We determine the share of P replaced by Br at which the maximum gap near the Fermi level of AlP (zinc blende) reaches 1.391 eV within 0.050 eV, using r2SCAN+D3(BJ) calculations in the unnamed code. Calculations are available only at the following settings: 0, 3.7, 6.25 and 12.5 %.

An initial run at 3.7 % gives 1.889 eV. Since the value is too high and its dependence on the setting is unknown, a second point at 12.5 % is calculated: 0.968 eV. A straight line through the last two runs reaches the target at about 8.5 %. The nearest available setting, 6.25 %, gives 1.401 eV. With this result inside the tolerance, the search concludes after three runs.